I wanted to find out which of 8 crystals that contain zirconium had a formation energy of -2.873 eV/atom, within 0.100 eV/atom. The candidates were calculated one at a time with PBE in VASP. For all candidates, the mean atomic mass was already available, as shown in the table.

| candidate | structure | mean atomic mass (u) |
|---|---|---|
| ZrTi3Al3Ga | Pm | 48 |
| Zr2Rh3Mo | R-3m | 98 |
| Zr3GeO8 | P2/m | 40 |
| Zr3Ta3Sb2 | Pmm2 | 133 |
| Zr3N2 | R-3c | 60 |
| Zr2Co2BiSb | R3m | 105 |
| ZrCdSeC | P3m1 | 74 |
| La4Zr3O12 | R-3 | 54 |

For crystals that contain zirconium, earlier results had shown that a higher mean atomic mass mostly went with a higher formation energy. The next candidate was chosen with this in mind.

1. For the first candidate, Zr3N2, the formation energy was -1.445 eV/atom.
2. Since the result was above the target, I moved to a lower mean atomic mass and took Zr3GeO8 (40 u). This gave -2.920 eV/atom.

This identified the crystal that had been sought, so no more candidates were checked.